The question is which biaxial strain in the (001) plane brings the band gap of MgO (rock salt) to 7.07 eV, within 0.03 eV. Calculations with G0W0@PBEsol in VASP 6.6.1 answer it. The structures were relaxed beforehand with PBE. The available settings are -1.2, 0, +1.2 and +2.4 %. No others can be run.

Run one is at +1.2 %. It gives 6.71 eV. That is too low. The direction is not yet clear, so a second run follows at +2.4 %. It gives 6.49 eV.

A straight line through the last two results points to roughly -0.8 %. The next run uses -1.2 %, the nearest setting. It yields 7.07 eV. This matches the target within the tolerance. The search ends here.